The question here is which shear strain between [001] and [110] gives BaSrHf2O6 (P4/mmm) a minimum direct gap of 4.267 eV, within 0.030 eV. We calculate the minimum direct gap with r2SCAN, using GPAW. Only the settings 0, +2.25, +4.5 and +6.75 % are open to us for calculations.

At +6.75 %, our first run yields 4.047 eV.

I start at one end of the range, and the result falls short. This leaves settings on one side only. With +2.25 %, the value becomes 4.365 eV.

A straight line through the last two runs reaches the target at about +3.6 %. The nearest available setting is +4.5 %, which gives 4.212 eV.

The target of 4.267 eV lies between the results for +2.25 % and +4.5 %, two neighbouring settings, but neither result falls within the tolerance. The closest is +4.5 %, with 4.212 eV. A straight line between the two results reaches the target at about +3.7 %.

The following table summarises each run of this search in the order it takes place.

```
strain (%),minimum direct gap (eV)
6.75,4.047
2.25,4.365
4.5,4.212
```